This section seeks the pressure at which Ge2C (P3m1) attains a density of 5.863 g/cm³, to within 0.020 g/cm³, using MACE-MPA-0 as implemented in MACE. Calculations are available only at 0, 2, 4 and 6 GPa, so the answer can be given only in terms of these settings.

The first setting tried is 0 GPa, which gives 5.722 g/cm³. The value obtained so far is too low, and since pressure raises the density, the next run was placed at 2 GPa, which gave 5.822 g/cm³.

This is closer to the target but still short of it, and the search therefore continues in the same direction at 4 GPa, which yields 5.916 g/cm³. At this point the search stops without success. The results for 2 GPa and 4 GPa enclose the target of 5.863 g/cm³, yet these neighbouring settings both miss the tolerance. Of the two, 2 GPa comes closest with 5.822 g/cm³, and a linear estimate between them puts the target at approximately 2.9 GPa.

All of the calculations mentioned in this section are gathered in the following table, which preserves the order in which they were made.

```
pressure (GPa)  density (g/cm³)
0                         5.722
2                         5.822
4                         5.916
```